The aim is to determine the biaxial strain in the (0001) plane for which TiMoN2 (P-6m2) attains a density of 6.99 g/cm³, within a tolerance of 0.01 g/cm³. The calculations are carried out in VASP 6.6.1 with PBE. Calculations are available only at the following settings: -0.8, 0, +0.8 and +1.6 %.

The first run, at 0 %, gives 7.17 g/cm³. So far the result is too high. It is known that stretching a crystal usually lowers its density. The search therefore moves to +0.8 %, which yields 7.08 g/cm³. A linear estimate based on the last two results places the target near +1.60 %. The closest setting that can be used is +1.6 %, and it yields 6.99 g/cm³. This value meets the target of 6.99 g/cm³ within the tolerance, which concludes the search.